**Tuning the in-plane stress of MgF2 (rutile) by biaxial strain in the (001) plane**

The task is to locate the biaxial strain in the (001) plane at which MgF2 (rutile) reaches an in-plane stress of 3.0 GPa, with a tolerance of 0.3 GPa. Calculations were done with LDA in SIESTA. Runs are available only at -2, -1, +1 and +2 %.

At −1 %, the starting point, the result is −2.0 GPa. So far the value is too low, and more stretching needs more tensile stress. On that basis +1 % is next. Outcome: 2.0 GPa.

Not far enough yet. At +2 %, one step further, the result is 3.7 GPa. Between +1 % and +2 %, which are adjacent settings, the results straddle the target of 3.0 GPa. Neither falls within tolerance, so the search stops with no setting found. +2 % comes closest with 3.7 GPa, and a straight line between the two results gives roughly +1.6 %.